The shear strain between [1-100] and [11-20] is varied until the mean nearest-neighbour distance of RbAu5 (P6/mmm) lies within 0.001 Å of 2.840 Å. The mean nearest-neighbour distance is obtained with PET-OMAD-S in UPET. Only the settings 0, +1.8, +3.6 and +5.4 % are available for calculation.

The search starts at +3.6 %, which gives 2.847 Å. This is above the target. Since one run gives no direction, a second is made at +5.4 %. The result is 2.840 Å. This result matches the target of 2.840 Å within the tolerance. The search ends here, after two runs.